Formation energy among crystals of space group P6_3/mmc that contain bismuth

The target is a formation energy of -0.7850 eV/atom, within 0.0200 eV/atom. The candidates are 9 crystals of space group P6_3/mmc that contain bismuth. They are calculated one after the other with MACE-MPA-0 in MACE.

Below are the candidates with their mean nearest-neighbour distance, taken from earlier calculations.

```
candidate  mean nearest-neighbour distance (Å)
Na3Bi                                   3.1985
Ba3BiN                                  2.9573
BaAuBi                                  3.1448
AgBiO2                                  2.1709
NaBiO2                                  2.2161
RbBiTe2                                 3.3180
Cd2Bi                                   3.1455
BaAgBi                                  3.1696
PbBiO2                                  2.3362
```

The choice is guided by earlier results. For crystals of space group P6_3/mmc that contain bismuth, a larger mean nearest-neighbour distance mostly means a higher formation energy.

The search begins with RbBiTe2. The result is -0.6512 eV/atom. Since the result is too high, the next choice is Cd2Bi, with a smaller mean nearest-neighbour distance of 3.1455 Å. The calculation gives 0.0895 eV/atom. Cd2Bi does not follow the rule of thumb. Its result lies further from the target. The mean nearest-neighbour distance is clearly not the only factor, and the search goes on. Since the result is too high, the next choice is NaBiO2, with a smaller mean nearest-neighbour distance of 2.2161 Å. The calculation gives -1.2903 eV/atom. Since the result is too low, the next choice is Ba3BiN, with a larger mean nearest-neighbour distance of 2.9573 Å. The calculation gives -0.7908 eV/atom. Its result meets the target of -0.7850 eV/atom. This crystal is the answer.